### Determination of the pressure that sets the lattice parameter b of SrCaPI (Pmm2)

For SrCaPI (Pmm2), the pressure is varied until the lattice parameter b equals 4.692 Å within 0.020 Å. Each run uses optB88-vdW in Quantum ESPRESSO. The settings at which a run can be performed are 0, 1.5, 3 and 4.5 GPa, and no intermediate values are available.

At 3 GPa, the first calculation yields 4.567 Å. So far the result is too low. It is known that pressure usually shortens the lattice parameters. The next setting is therefore 1.5 GPa, and it yields 4.685 Å. With this result inside the tolerance of the target, the search is complete.